In-plane stress of K2GeSnCl6 (Pm) as a function of biaxial strain in the (100) plane

We search for the biaxial strain in the (100) plane that brings the in-plane stress of K2GeSnCl6 (Pm) to −0.111 GPa. The tolerance is 0.020 GPa. All runs use PET-OMAD-S in UPET 0.3.1. Calculations can be done for -1.5, -0.75, +0.75 and +1.5 % and for no other setting.

We start at −1.5 %. The result is −0.240 GPa. The current value is too low. The next setting follows from physics, because more stretching needs more tensile stress. We choose −0.75 %. It yields −0.108 GPa. This falls within the tolerance of the target value, −0.111 GPa. The search ends after two runs.